The search covers 11 crystals of space group Fm-3m, with the aim of finding an elastic constant C11 of 282.1 GPa (tolerance 10.0 GPa). Candidates were calculated one after another with MACE-MPA-0 in MACE 0.3.16. Values of the formation energy from earlier calculations are collected below for all candidates.

| candidate | formation energy (eV/atom) |
|---|---|
| LuAl2BiO6 | −2.71 |
| NaLuZr2O6 | −2.91 |
| Ti3Mo | 0.00 |
| Ba2CdOsC6 | 1.60 |
| Ba2LiBrO6 | −1.54 |
| KLaSn2O6 | −2.17 |
| TiTaPb2O6 | −2.35 |
| CaLi6Cl8 | −2.01 |
| KScTi2O6 | −2.81 |
| K2ZrRuO6 | −2.03 |
| NaNdTa2O6 | −2.82 |

Within crystals of space group Fm-3m, earlier results link a higher formation energy to a lower elastic constant C11 in most cases. The candidates were chosen on this basis.

For CaLi6Cl8, the first candidate, the calculated elastic constant C11 is 46.9 GPa.

The result is too low. The next candidate, NaLuZr2O6, has a lower formation energy (−2.91 eV/atom) and gives 334.5 GPa.

Linear estimate: a formation energy of about −2.75 eV/atom. Nearest remaining candidate: LuAl2BiO6, with −2.71 eV/atom. Result: 332.6 GPa.

Too high. Moving to a higher formation energy, the next candidate is K2ZrRuO6 (−2.03 eV/atom), which yields 290.8 GPa.

This crystal meets the criterion, and the search stops here.